The aim was to find the strain along [0001] under uniaxial stress at which the effective electron mass of ScAl2N3 (P3m1) came to 1.154 mₑ, within 0.010 mₑ. The runs used PBE in CP2K. Only a fixed set of settings was available for the simulations: 0, +1, +2 and +3 %.

The search began at 0 %, which gave 1.073 mₑ. Since the first run, at one end of the settings, had landed too low, the remaining candidates all lay on one side of it. The calculation at +2 % followed and returned 1.254 mₑ. According to a linear estimate from the last two points, the target lay at about +0.9 %. The run at +1 %, the nearest setting, gave 1.159 mₑ. The value was within the tolerance of the target, which ended the search after three runs.

The following table gathers the runs described so far, from first to last.

| strain (%) | electron mass (mₑ) |
|---|---|
| 0 | 1.073 |
| 2 | 1.254 |
| 1 | 1.159 |